## Which crystal fits? A target density among crystals that contain sulfur

There are 11 crystals that contain sulfur to choose from. We look for one with a density of 6.9 g/cm³, within 0.2 g/cm³. The density is calculated with PBEsol in GPAW, one candidate at a time.

For all candidates, the mean atomic mass is known in advance. It is listed below.

| candidate | mean atomic mass (u) |
|---|---|
| Ga2HgS4 (Aem2) | 66.90 |
| Ga2Ag2Te2SeS (P3m1) | 90.18 |
| CuAgS (P4/nmm) | 67.83 |
| KLiMnS2 (I-4m2) | 33.02 |
| Pb2SeSO6 (Pm) | 62.14 |
| Hg4SeS3 (Pm) | 122.19 |
| CuBSeS (I2_12_12_1) | 46.35 |
| Sr2PtSO6 (C2/m) | 49.84 |
| Na2LiY3S6 (C2/m) | 42.67 |
| Ni3SO6 (R3) | 30.41 |
| Zr2HfPb3S9 (Cmmm) | 84.74 |

Earlier data on crystals that contain sulfur help here. In these, the density is mostly higher where the mean atomic mass is higher. This tells us which candidate to try.

The first calculation is for KLiMnS2. It gives 2.6 g/cm³. The last result is too low. We therefore try Hg4SeS3, whose mean atomic mass of 122.19 u is higher. This gives 7.7 g/cm³. Too high. We move to a lower mean atomic mass and choose Ga2Ag2Te2SeS (90.18 u). The result is 7.0 g/cm³. The value agrees with 6.9 g/cm³ within the tolerance. So this crystal is the one we wanted.